I am searching for the biaxial strain in the (001) plane that brings the volume per atom of Fe2Ni5Pd4Pt (Pm) to 12.814 Å³, within 0.020 Å³. Each run is a PBEsol calculation in VASP 6.6.1. I can only run the calculations at 0, +0.75, +1.5 and +2.25 %.

First setting tried: 0 %. Result: 12.495 Å³.

Result is too low. From physics, stretching a crystal usually gives it more volume. Next I ran +1.5 %, and it gave 12.701 Å³.

A straight line through the last two runs reaches the target at about +2.32 %. The nearest setting available is +2.25 %, which gives 12.812 Å³.

That matches 12.814 Å³ within tolerance. Done.